To find which of 8 crystals that contain tellurium came to an effective electron mass of 0.15 mₑ, within 0.01 mₑ, candidates were calculated singly in SIESTA with PBE+D3. All crystals were taken in structures that had already been relaxed with PBEsol. Values of band gap from earlier calculations were available for all candidates and are given below.

```
candidate           band gap (eV)
MgCd3Te4 (P-43m)              1.3
Zn4TeSeS2 (P3m1)              0.7
MgCdTe2 (P-4m2)               1.6
AlInHgTe4 (I-4)               1.2
MgZn2Cd2Te5 (Imm2)            1.3
Mg3CdTe4 (P-43m)              2.0
MgTe (zinc blende)            2.6
CdTe (zinc blende)            0.8
```

For crystals that contain tellurium, earlier results indicated that the effective electron mass was mostly larger where the band gap was larger. This rule guided the search.

For the first candidate, MgZn2Cd2Te5, the result was 0.10 mₑ. The value lay below the target, so Mg3CdTe4, with a larger band gap (2.0 eV), followed. It gave 0.16 mₑ. As this crystal met the target of 0.15 mₑ, it was taken as the result of the search.